The biaxial strain in the (111) plane at which the mean nearest-neighbour distance of ZnO (zinc blende) equals 1.978 Å, to within 0.001 Å, is found by calculations in SIESTA with PBEsol+D3(BJ). Runs can be carried out at -2, -1, 0, +1 and +2 % and at no other setting.

At 0 %, the first run yields 1.968 Å. The value so far is too low. Since stretching a crystal usually moves its atoms apart, the next run uses +2 %. It gives 1.978 Å. The tolerance is met, so no further run is needed.